For KBrO3 (R3m), which thickness of a film with (11-20) faces gives a minimum direct gap of 4.55 eV, to within 0.03 eV? Calculations with PBEsol, run in VASP 6.6.1, will tell us. The runs are restricted to 5.9, 8.9, 11.8 and 14.8 Å, and no other settings can be used.

A first run at 11.8 Å yields 4.00 eV. Since the value is too low and one run cannot indicate the direction, we try 8.9 Å next. This gives 4.20 eV.

We are getting closer but have not yet reached the target. A run further on, at 5.9 Å, gives 4.53 eV. As this falls within the tolerance, we stop the search, having made three runs in total.